Dependence of the in-plane stress of Te (P3_221) on biaxial strain in the (11-20) plane

At which biaxial strain in the (11-20) plane does the in-plane stress of Te (P3_221) equal 1.159 GPa, within 0.100 GPa? PBE+D2 calculations in Quantum ESPRESSO 7.5 are used to answer this. Runs are available at -2, -1, +1 and +2 % and at no intermediate or further settings.

At -2 %, the first calculation gives -1.660 GPa. So far the result is too low. From physics, more stretching needs more tensile stress. Accordingly, +1 % was run next, and it gave 0.653 GPa. From the last two runs, a linear estimate gives roughly +1.7 %. The next run is therefore at +2 %, the nearest possible setting, and gives 1.214 GPa. Since this is close enough to 1.159 GPa, the search is complete.